# Biaxial strain in the (001) plane and the mean nearest-neighbour distance of BaSr2Hf4PbO12 (I4/mmm)

The aim is to find the biaxial strain in the (001) plane at which the mean nearest-neighbour distance of BaSr2Hf4PbO12 (I4/mmm) reaches 2.2467 Å, within 0.0008 Å. This is determined by calculations with PBE in VASP 6.6.1. Results may be obtained at -0.5, 0, +0.5 and +1 %, but not at intermediate or other settings.

The search begins at −0.5 %, where the result is 2.2364 Å. At this stage the result was too low. It is known that stretching a crystal usually moves its atoms apart. Accordingly, the search moved to +0.5 %, where the calculated value was 2.2443 Å. Drawing a straight line through the two latest results gives about +0.80 % for the target. The run is made at +1 %, the nearest available setting, and yields 2.2483 Å. No setting was found. The results for +0.5 % and +1 % enclose the target of 2.2467 Å without either lying within the tolerance. A straight line between them meets the target at about +0.80 %. Of the two, +1 % gives the nearer value, 2.2483 Å.